### Finding the thickness of a film with (010) faces that gives HfWO4 (Cmmm) the wanted density of states near the Fermi level

Using the unnamed code with r2SCAN, I searched for the thickness of a film with (010) faces at which the density of states near the Fermi level of HfWO4 (Cmmm) comes to 0.624 states/eV per atom, within 0.006 states/eV per atom. The geometries used here were relaxed with PBE first. Calculations were possible at 3.5, 7, 10.5 and 14 Å, and at no other settings.

The first calculation, at 14 Å, gives 0.637 states/eV per atom. The value from the first run is too high, and that run used the end setting of the range. So the only settings worth trying are on the opposite side. With 7 Å the result is 0.496 states/eV per atom. The target lies between the results at 7 Å and 14 Å, so next is 10.5 Å, between them. It gives 0.622 states/eV per atom. Good enough. The search ends here, after three runs in total.